Using SevenNet-0 in SevenNet, I compute the lattice parameter a of one candidate after another among 9 crystals with the fluorite structure until one is at 6.996 Å to within 0.070 Å.

I list the known mean atomic mass of every candidate here:

```
candidate  mean atomic mass (u)
BaF2                         58
BeF2                         16
SrF2                         42
HfO2                         70
GeSn2                       103
CaF2                         26
PbF2                         82
MgF2                         21
CaCl2                        37
```

Earlier results for crystals with the fluorite structure show that those with a higher mean atomic mass mostly have a larger lattice parameter a. I use this to choose the next candidate.

1. I started with MgF2 and got 5.012 Å.
2. Below target. Next candidate: GeSn2, mean atomic mass 103 u, which is higher. It gives 6.972 Å.

Good enough: this crystal meets the target, and it took two runs.